Among 13 crystals that contain aluminium, we look for one with a band gap of 2.4 eV within 0.1 eV, calculating candidates one at a time with G0W0@PBE in VASP. Structural relaxation was carried out beforehand with r2SCAN.

Each candidate's mean atomic mass, already known, is listed in the table.

\begin{tabular}{lr}
\hline
candidate & mean atomic mass (u) \\
\hline
Al3InAsP3 (Pmm2) & 45.45 \\
AlInAs2 (P-4m2) & 72.91 \\
Al2Ga3InAs6 (P3m1) & 68.96 \\
Cs2AlGaS4 (C2) & 61.35 \\
Al2AsP (Pm) & 39.96 \\
Al3In3As5P (Cm) & 69.25 \\
Sc3AlN4 (P-43m) & 27.23 \\
AlGa2InAs4 (P-42m) & 72.62 \\
AlIn5As4P2 (Pmm2) & 80.23 \\
ZnAl2SnN4 (Pm) & 36.76 \\
Al3GaSb2As2 (Pm) & 68.00 \\
AlInP2 (P-4m2) & 50.94 \\
AlAs (wurtzite) & 50.95 \\
\hline
\end{tabular}

Previous results for crystals that contain aluminium link a higher mean atomic mass mostly to a smaller band gap, and the choice is based on this.

The search begins with AlGa2InAs4, with a band gap of 1.2 eV. Since the result is too low, we turn to a lower mean atomic mass and take AlAs (50.95 u). It gives 2.4 eV. The search therefore ends here, with this crystal as the one sought.